## Which biaxial strain in the (10-10) plane gives CrSb (NiAs type) the mean nearest-neighbour distance I want

I wanted the biaxial strain in the (10-10) plane at which CrSb (NiAs type) has a mean nearest-neighbour distance of 2.7015 Å, to within 0.0008 Å. To find it, I ran PBEsol in VASP. Runs are possible at 0, +1.2, +2.4 and +3.6 % and at no other settings.

I started at 0 %, which gives 2.6911 Å. The result so far is too low. Since stretching a crystal usually moves its atoms apart, I moved to +1.2 %, which gives 2.6962 Å.

A straight line through the last two runs reaches the target at about +2.4 %. The nearest setting available is +2.4 %, which gives 2.7018 Å. That is within the tolerance, so the search ends here.